## A target band gap among crystals that contain sulfur

The target is a band gap of 3.05 eV, with a tolerance of 0.20 eV. There are 15 crystals that contain sulfur to choose from. Each band gap comes from a G0W0@PBE calculation in VASP. Before these calculations, all structures had been relaxed with PBEsol.

Each candidate has a known mean atomic mass. These values are listed here.

```
candidate	structure	mean atomic mass (u)
Be2TeS	P-4m2	44.4
CaMgS2	R-3m	32.1
WSO6	P4mm	39.0
SnS2	I-42d	60.9
BaS3	P-42_1m	58.4
NaAlS2	I4_1/amd	28.5
LiTaS2	P6_3/mmc	63.0
Tl4SnS4	P-43m	118.3
Na3AsS4	I-43m	34.0
LiCSN	P6_3mc	16.3
ZnS	P6_422	48.7
BaSnS2	R-3m	80.0
Al2GaInS6	Pm	43.1
La2TeS2	I4/mmm	93.9
BeSO4	I-4	17.5
```

For crystals that contain sulfur, earlier data link mean atomic mass and band gap in opposite directions. A higher mean atomic mass mostly comes with a smaller band gap. The search follows this link. For CaMgS2, the first candidate, the band gap is 4.38 eV. This is too high. So a crystal with a higher mean atomic mass is next: ZnS, with 48.7 u. It gives 2.67 eV. By a straight line through the last two results, the target lies near a mean atomic mass of 45.0 u. The next candidate is Be2TeS, with 44.4 u. It gives 2.47 eV. This goes against the rule of thumb. Be2TeS moved the result away from the target. Factors other than the mean atomic mass play a part. Since the result is too low, we moved to a lower mean atomic mass and calculated WSO6 (39.0 u), obtaining 2.55 eV. This is too low. So a crystal with a lower mean atomic mass is next: Na3AsS4, with 34.0 u. It gives 3.11 eV. The search is complete after five runs. This crystal meets the target.